At which biaxial strain in the (001) plane does the density of TaW6 (I4/mmm) reach 18.141 g/cm³, to within 0.030 g/cm³? Calculations with PBE in SIESTA answer this. Calculations are limited to -1.5, -0.75, 0, +0.75 and +1.5 %.

The search begins at +0.75 %, which gives 18.320 g/cm³.

+1.5 % is tried next because the value so far is too high and stretching a crystal usually lowers its density. The result is 18.149 g/cm³. That is within the tolerance, so the search ends here.